Screening crystals of space group Pmn2_1 that contain selenium for a desired band gap

The aim is to identify which of 10 crystals of space group Pmn2_1 that contain selenium has a band gap of 0.57 eV, to within 0.08 eV. The band gap is calculated with G0W0@PBE in VASP, one candidate at a time. The crystal structures used in these calculations had previously been relaxed with PBEsol.

Each candidate is listed below together with its mean atomic mass, which is already known.

| candidate | mean atomic mass (u) |
|---|---|
| FeTeSe | 87.5 |
| OsTeSe | 132.3 |
| AlInSe2 | 74.9 |
| Sb2SeSI2 | 101.4 |
| OsSnSe | 129.3 |
| In2SeS | 85.2 |
| Ga2SeS | 62.6 |
| LiBiTeSe | 105.6 |
| RuTeSe | 102.5 |
| Al2SeS | 41.2 |

Earlier results for crystals of space group Pmn2_1 that contain selenium show that those with a higher mean atomic mass mostly have a smaller band gap. This tendency guides the choice of candidates here.

For AlInSe2, the first crystal considered, the band gap comes out as 1.62 eV.

The result is above the target, which points to a crystal with a higher mean atomic mass. For LiBiTeSe, with a mean atomic mass of 105.6 u, the value obtained is 1.07 eV.

Since the result exceeds the target, the next candidate is chosen with a higher mean atomic mass. This is OsSnSe, with a mean atomic mass of 129.3 u, and its calculation yields 0.85 eV.

This value is too high, so a crystal with a higher mean atomic mass is considered next: OsTeSe, whose mean atomic mass is 132.3 u. It gives 0.60 eV.

The deviation from the target lies within the tolerance. This crystal is accordingly the one sought, found after four runs.